The biaxial strain in the (11-20) plane at which CdTe (wurtzite) reaches a given minimum direct gap

At what biaxial strain in the (11-20) plane does the minimum direct gap of CdTe (wurtzite) come to 1.30 eV, within 0.01 eV? This is answered by calculations with r2SCANh+SOC, carried out in the unnamed code. The settings covered by the runs are 0, +1, +2 and +3 %. No other settings can be checked with this data.

The first run, at 0 %, gives 1.46 eV. The search started at one end of the available settings. That first value is too high, so the remaining candidates all lie on one side, and +2 % comes next. Its result is 1.30 eV. This is within the tolerance, and the search ends after two runs.